This search looks for the strain along [001] under uniaxial stress that brings the mean nearest-neighbour distance of Ba2TaBiO6 (C2/m) to 2.173 Å, to within 0.001 Å, using r2SCAN in VASP. Runs are available at -0.75, 0, +0.75 and +1.5 % and at no other settings.

A first calculation at +1.5 % yields 2.179 Å. So far the result is too high. Physics offers a guide here: stretching a crystal usually moves its atoms apart. Following that hint, the next run uses +0.75 % and yields 2.176 Å.

Fitting a straight line to the last two points puts the target near 0.00 %. At 0 %, the nearest setting available, the result is 2.173 Å. This settles the question: at 0 % the value comes to 2.173 Å, within range of 2.173 Å, and it took three runs to get there.